For AlAs (rock salt), find the share of Al replaced by Ga that gives a lattice parameter a of 5.34 Å, within 0.01 Å. Method PBE, program CP2K 2026.2. Runs are possible only at 0, 25, 50, 75 and 100 %.

At 100 % the result is 5.41 Å. Too high at the first run, which used the outermost setting. The next run therefore uses 50 % and gives 5.36 Å. By a linear estimate the target lies at about 30 %. Next run at 25 %, the nearest setting: 5.34 Å. That meets the target of 5.34 Å within tolerance after three runs. Search complete.